For ZnS (rock salt), which pressure gives a density of 5.17 g/cm³, within 0.01 g/cm³? I find out by running PBEsol calculations in the unnamed plane-wave code. I can only run the calculations at -2, -1, 0, 0.3, 0.7, 1.5, 3, 5, 7.5 and 10 GPa, so the answer must be picked from these settings.

The first calculation is at 10 GPa. It gives 5.57 g/cm³. The current result is too high. I use the fact that pressure raises the density to choose the side, and run 1.5 GPa. The result is 5.20 g/cm³. Drawing a straight line through the last two results, I expect the target near 0.81 GPa. I run the closest available setting, 0.7 GPa, and get 5.16 g/cm³. This is within the tolerance of the target, so I stop here after three runs.